### Setting the band gap of TiSi3O8 (P3m1) by varying the share of Si replaced by Sn

Using PBEsol in VASP, we search for the share of Si replaced by Sn at which the band gap of TiSi3O8 (P3m1) equals 4.19 eV, give or take 0.10 eV. Calculations are available only at 0, 33.3, 66.7 and 100 %, so the answer has to be one of these settings.

A first calculation at 33.3 % yields 3.46 eV. The value is below the target. With only one point we cannot tell the direction, so we try 100 % as well, which gives 2.34 eV.

We moved away from the target, so we reverse and run at 0 %. The result is 4.26 eV. We have thus reached 4.19 eV within the tolerance, and the search finishes here. For the record, interpolating between the runs gives about 2.9 % as the setting for exactly 4.19 eV.